Which of 14 cadmium-doped crystals has a substitution energy of 0.40 eV, within 0.09 eV? The substitution energy is calculated for one candidate at a time with PBEsol in GPAW.

For each candidate, the table lists the distance to the site's neighbours obtained in earlier calculations.

| candidate | crystal structure | defect | mean distance to neighbours (Å) |
|---|---|---|---|
| AlGaBiAs | R3m | Cd-doped, cell of 28 atoms | 2.73 |
| Ga2HgTe4 | I-4 | Cd-doped, cell of 35 atoms | 2.78 |
| MgZn3O4 | P3m1 | Cd-doped, cell of 32 atoms | 2.14 |
| AlGaAg2Se4 | I-4 | Cd-doped, cell of 32 atoms | 2.60 |
| YCu | CsCl type | Cd-doped, cell of 32 atoms | 3.07 |
| Li11Mg | P-6m2 | Cd-doped, cell of 48 atoms | 3.02 |
| Au | hcp | Cd-doped, cell of 36 atoms | 2.90 |
| Cu3AgI4 | P-43m | Cd-doped, cell of 32 atoms | 2.97 |
| Al2AsP | R3m | Cd-doped, cell of 28 atoms | 2.56 |
| AlGa2In2As5 | R3m | Cd-doped, cell of 30 atoms | 2.56 |
| LiAuSn2 | P-3m1 | Cd-doped, cell of 36 atoms | 2.95 |
| TlMo3Te3 | P6_3/m | Cd-doped, cell of 28 atoms | 3.50 |
| GeBi2Te4 | – | Cd-doped, sheet, cell of 28 atoms | 3.04 |
| ScBi2SbTe6 | – | Cd-doped, sheet, cell of 20 atoms | 3.06 |

A guide for the search comes from earlier results for cadmium-doped crystals. Within this group, a larger distance to the site's neighbours mostly goes with a lower substitution energy. Candidate 1 is Cd-doped Ga2HgTe4, giving 0.66 eV. The result lies above the target, which points to a larger distance to the site's neighbours. The next candidate is Cd-doped LiAuSn2, with 2.95 Å, and it gives 0.73 eV. The rule of thumb fails for Cd-doped LiAuSn2, whose result moved away from the target. The distance to the site's neighbours is not all that counts, and further candidates are tried. Because the last result exceeds the target, Cd-doped ScBi2SbTe6 is taken next for its larger distance to the site's neighbours of 3.06 Å. Its result is 0.44 eV. The result matches the target of 0.40 eV within the tolerance, and this crystal is the one sought. The search ends after three runs.